This section asks one question. What biaxial strain in the (0001) plane gives TaNbW5Mo (R3m) a volume per atom of 16.20 Å³, within 0.03 Å³? Runs with PBEsol in VASP settle it. The calculations can be done at -1.6, -0.8, 0, +0.8 and +1.6 % only.

First, a run at 0 %. It gives 16.06 Å³.

A value that is too low calls for a change of setting. Since stretching a crystal usually gives it more volume, the change went toward +0.8 %. This gave 16.20 Å³.

This is close enough to the target of 16.20 Å³. The search stops here.